The aim is to find the thickness of a film with (110) faces at which the work function of Au (bcc) reaches 5.393 eV, within 0.008 eV. This is determined by a series of AM05 calculations in Quantum ESPRESSO 7.5. The crystal structures used in these calculations had previously been relaxed with PBE. Within this study, a crystal can be evaluated at 4.7, 7, 9.3 and 11.7 Å only.

The search begins at 9.3 Å, where the result is 5.242 eV. The value is too low. Since one run alone does not indicate the direction, a further calculation is performed at 11.7 Å. It yields 5.236 eV. This step went in the wrong direction, so the search turns to 7 Å, on the opposite side. The result is 5.265 eV. The previous step went the right way without going far enough. A run at 4.7 Å, beyond it, yields 5.392 eV. The target of 5.393 eV is thereby met within the tolerance, and the search stops here.